The question is at which strain along [0001] under uniaxial stress the Fermi velocity of Ti (P6/mmm) reaches 2.170 ×10⁵ m/s, within 0.007 ×10⁵ m/s. I answer it with HSE06 calculations in the unnamed plane-wave code. The protocol allows runs at -1.5, -0.75, 0, +0.75 and +1.5 % and at no other settings.

My first calculation is at 0 %, with a result of 2.190 ×10⁵ m/s. The result exceeds the target. To see which way to move, I make a second run at -1.5 %, which gives 2.133 ×10⁵ m/s.

From a straight line through the last two results, I expect the target near -0.53 %. At -0.75 %, the nearest setting I can use, the result is 2.157 ×10⁵ m/s. No available setting meets the tolerance. The target of 2.170 ×10⁵ m/s lies between the results for -0.75 % and 0 %, which are neighbouring settings, but neither result is close enough. The closer of the two is -0.75 %, at 2.157 ×10⁵ m/s. A straight line between the two results reaches 2.170 ×10⁵ m/s at about -0.45 %.